Which of the crystals of space group Ibam that contain sulfur has the wanted formation energy

This search looks among 8 crystals of space group Ibam that contain sulfur for one with a formation energy of -0.250 eV/atom, within 0.030 eV/atom. Candidates are calculated one by one with PBEsol in Quantum ESPRESSO 7.5. For each candidate, the known mean atomic mass is shown in the table.

```
candidate,mean atomic mass (u)
Cs2CrS2,76.4
Tl2Ag2SnS4,96.8
Cs2CoS2,77.8
Na2CdS2,44.5
Cs2MnS2,77.0
Tl2Au2SnS4,116.6
LiAg3S2,65.8
InAg3S2,83.8
```

We choose candidates using a trend in earlier results for crystals of space group Ibam that contain sulfur. In these, the formation energy is mostly higher when the mean atomic mass is higher. First, Na2CdS2 is calculated. The result is -0.889 eV/atom. The result is below the target. The next choice is Cs2CoS2, with a higher mean atomic mass of 77.8 u. It gives -0.806 eV/atom. This is too low, so the next candidate has a higher mean atomic mass: Tl2Au2SnS4, with 116.6 u. It gives -0.244 eV/atom. This crystal is the one we looked for. The search ends here.